Candidate by candidate, r2SCAN calculations in the unnamed code test 15 crystals of space group R3 for a volume per atom within 0.6 Å³ of 13.4 Å³.

For each candidate, the table lists the mean atomic mass, which is known beforehand.

| candidate | mean atomic mass (u) |
|---|---|
| TaWMoP3 | 92 |
| SrCa2Ga3Ge3H3 | 50 |
| Y2Sc3GaN6 | 39 |
| Al7As6P | 48 |
| MgZnSi2O6 | 24 |
| ScAl2InO6 | 31 |
| Ga7As6P | 69 |
| ScAl3O6 | 22 |
| NaTi2BiO6 | 42 |
| Pd4Te5Se3 | 108 |
| LiV2HO6 | 21 |
| La2ScAlO6 | 45 |
| In7As6P | 92 |
| Ge3Sn3N8 | 49 |
| Ti2CdGeO6 | 38 |

Earlier data on crystals of space group R3 suggest that the mean atomic mass and the volume per atom rise together: a higher mean atomic mass mostly comes with a larger volume per atom. The choice of candidates follows this.

1. The first candidate is LiV2HO6, and its volume per atom comes out at 8.6 Å³.
2. To raise the value, we try La2ScAlO6, with a mean atomic mass of 45 u, which is higher. It returns 13.4 Å³.

This is the crystal the search is after, found after two runs.